At what biaxial strain in the (0001) plane does the mean nearest-neighbour distance of Cd5SeS4 (R3m) reach 2.5285 Å, to within 0.0006 Å? This question is addressed here by calculations with PBEsol in VASP 6.6.1. The set of settings at which calculations were possible is limited to -1, -0.5, 0, +0.5 and +1 %.

Calculated at 0 %, the value is 2.5345 Å.

The search has so far produced a value that is too high. As stretching a crystal usually moves its atoms apart, the next run is made at −1 %, which returns 2.5281 Å.

The result is therefore within the tolerance, and the search concludes.